**Looking through crystals of space group I-4m2 to match a required mean nearest-neighbour distance**

The question was which of 12 crystals of space group I-4m2 would reach a mean nearest-neighbour distance of 1.877 Å, to within 0.030 Å. To answer it, the mean nearest-neighbour distance was calculated for one candidate after another with PET-OMat-S, using UPET 0.3.1. The following table lists the candidates with their mean atomic mass, which did not need to be calculated.

| candidate | mean atomic mass (u) |
|---|---|
| La2H2C | 58.37 |
| GeBi2Te2Se2 | 129.10 |
| TaGaCu4O8 | 45.20 |
| SnSb | 120.23 |
| GaSb | 95.74 |
| CrWCN | 65.46 |
| CsFeNiAs2 | 79.46 |
| CaFeCoBi2 | 114.56 |
| MgCd4S5 | 63.42 |
| GaSi | 48.90 |
| RbFeNiAs2 | 69.97 |
| KFeNiAs2 | 60.70 |

Earlier results for crystals of space group I-4m2 showed that those with a higher mean atomic mass mostly had a larger mean nearest-neighbour distance, and this was used to guide the choice of candidates.

I started with CsFeNiAs2, which gave 2.598 Å. This was too high, so a crystal with a lower mean atomic mass was chosen next: TaGaCu4O8, whose mean atomic mass was 45.20 u. It gave 1.896 Å. Since this was close enough to 1.877 Å, this crystal was the one looked for and the search ended after two runs.